## Adjusting the biaxial strain in the (001) plane to give TaNbAs2 (Imm2) a chosen in-plane stress

The question here is at which biaxial strain in the (001) plane the in-plane stress of TaNbAs2 (Imm2) reaches 1.55 GPa, within 0.30 GPa. Calculations with r2SCAN in VASP 6.6.1 answer it. Keep in mind that we can only run the calculations at -1, -0.5, +0.5 and +1 %, so the answer has to be one of those settings.

A first run at −1 % gives −3.31 GPa. The current result is too low, and more stretching needs more tensile stress. Putting those two together, the next setting to try was +0.5 %. It gave 1.69 GPa. That is close enough to 1.55 GPa, so no further runs were needed. By interpolation between the runs, the setting for exactly 1.55 GPa is about +0.458 %.